This search looks for the share of Se replaced by Te that gives ZrSeS (single layer) a lattice parameter b of 6.530 Å, with a tolerance of 0.006 Å. All runs use r2SCAN in the unnamed plane-wave code. Runs are available only at 0, 25, 50 and 75 %.

A first calculation at 0 % yields 6.493 Å.

The starting setting lay at the limit of the range, and its value was below the target. All remaining candidates lay on one side of it. 25 % was tried next and gave 6.531 Å.

The value is close enough to the target, so no further run is needed. The search took two runs.

Interpolating between the runs places exactly 6.530 Å at about 24.3 %.